Finding the share of Pb replaced by Cd that gives PbS (rock salt) a target lattice parameter a

This page tracks a search for the share of Pb replaced by Cd that brings the lattice parameter a of PbS (rock salt) to 5.651 Å within 0.030 Å, with each run done in MACE at the MACE-MPA-0 level. The settings open to us are 0, 25, 50, 75 and 100 %, and no runs are possible in between.

At 50 %, the first calculation yields 5.774 Å. This is too high, and a single run does not tell us which way to go, so a second run is made at 25 %. It gives 5.909 Å.

A linear estimate based on the last two runs suggests about 73 %, so the next run is at 75 %, which comes out at 5.632 Å. This lies within the tolerance of the target, so the search ends here, after three runs.